Finding the share of Si replaced by Sb at which Si (diamond) reaches a target lattice parameter a

The share of Si replaced by Sb is sought at which the lattice parameter a of Si (diamond) reaches 5.5313 Å, within 0.0030 Å. This is answered by calculations with PET-OMat-S in UPET 0.3.1. Runs are possible only at 0, 1.85, 3.12 and 6.25 %.

The starting point is 0 %. There, 5.4668 Å is found.

Too low a value was returned by the first run. That run had been made at an extreme setting. For this reason the remaining candidates all lie on one side, and 1.85 % is taken next. The result is 5.4845 Å.

A straight line through the last two runs reaches the target at about 6.7 %. The nearest available setting is 6.25 %. It gives 5.5310 Å.

This is within the tolerance, and the search ends.